### CuPt3 (Pmmm): the pressure required for a given maximum zone-centre phonon frequency without LO shift

For CuPt3 (Pmmm), the pressure was sought at which the maximum zone-centre phonon frequency without LO shift equals 232 cm⁻¹, within 1 cm⁻¹. The answer was obtained from PBE calculations in CP2K 2026.2. No runs can be made at settings other than 0, 2.5, 5, 7.5 and 10 GPa.

The first run, at 0 GPa, gave 219 cm⁻¹. Since the first run already used an extreme setting and its value came out too low, the search could only continue in one direction. The next run was made at 5 GPa, which gave 225 cm⁻¹. A straight line through the last two runs reaches the target at about 10.8 GPa. The nearest available setting, 10 GPa, was run next and gave 232 cm⁻¹. The tolerance is met by this value, so the search was concluded.